## A search among crystals that contain selenium for a given Young's modulus

We searched among 13 crystals that contain selenium for one with a Young's modulus of 23 GPa, within 2 GPa, calculating the Young's modulus with SevenNet-0+D3(BJ) in SevenNet 0.13.0 for one candidate at a time. For each candidate, the volume per atom obtained in earlier calculations is given in the table below.

```
candidate      structure  volume per atom (Å³)
Sb2TeSe             P3m1                  29.3
HfSeS               P3m1                  22.5
InSe            P6_3/mmc                  29.8
Hf3Se2S4           P-3m1                  22.2
InSbTeSe2            R3m                  27.3
MgMnSe2            P-4m2                  25.4
Ga6In2Se5S3         P3m1                  24.8
HgSe         zinc blende                  29.6
ScSbTeSe2            R3m                  26.5
Mg2HgSeS2           Imm2                  24.6
Zn5Te2Se2S           R3m                  24.1
In2Sb2Te5Se          R3m                  29.8
Ga3InSe4              Cm                  26.0
```

For crystals that contain selenium, a larger volume per atom has mostly been found alongside a lower Young's modulus in earlier results, which informed the order in which candidates were examined.

We began with Zn5Te2Se2S, for which the calculation yields 50 GPa.

As the value lies above the target, the search continued with Sb2TeSe, which has a larger volume per atom of 29.3 Å³ and gives 35 GPa.

The value exceeds the target, and we therefore selected InSe, whose volume per atom of 29.8 Å³ is larger. Its calculation gives 24 GPa.

Its value matches the target of 23 GPa within the tolerance, so this is the crystal that was sought.